**Screening crystals that contain platinum for a chosen Debye temperature**

In this section I try to find which of 11 crystals that contain platinum has a Debye temperature of 238.97 K to within 10.00 K, calculating the Debye temperature of one candidate after another with r2SCAN in the unnamed code.

The mean nearest-neighbour distance of each candidate is already known from earlier calculations and is listed in the table below.

```
candidate     structure  mean nearest-neighbour distance (Å)
ThPt3        Cu3Au type                                2.982
Cu2PtW           P4/mmm                                2.647
AgPt             P4/mmm                                2.766
Cu2PtRh          I4/mmm                                2.614
Ta4NiPt            I422                                2.622
Pd3PtSe8            R-3                                2.476
FeCoNi4Pt3           Cm                                2.543
GaPt3        Cu3Au type                                2.763
Ni3PtSi4             Pm                                2.300
Pt5Rh3           I4/mmm                                2.749
Ti4Ni3PtGe4       P-43m                                2.457
```

For crystals that contain platinum, earlier results indicate that a larger mean nearest-neighbour distance usually goes together with a lower Debye temperature. This helped in deciding which candidate to try.

The search begins with Ta4NiPt, for which the calculation gives 332.55 K.

The value is above the target, so the search moves to a candidate with a larger mean nearest-neighbour distance. This is AgPt, whose mean nearest-neighbour distance is 2.766 Å, and it gives 224.91 K.

From a linear estimate based on the last two results, the target lies at a mean nearest-neighbour distance of about 2.747 Å. I therefore chose Pt5Rh3, the nearest remaining candidate with 2.749 Å, which gives 315.56 K.

This is too high, so the next candidate should have a larger mean nearest-neighbour distance: GaPt3, with a mean nearest-neighbour distance of 2.763 Å, which gives 298.04 K.

This brings the search to an end without a result. The computed values and the rule behind the search point to a mean nearest-neighbour distance from 2.763 Å to 2.766 Å for the crystal we want, and the list of untried candidates contains nothing in that window. The closest we came was AgPt, at 224.91 K.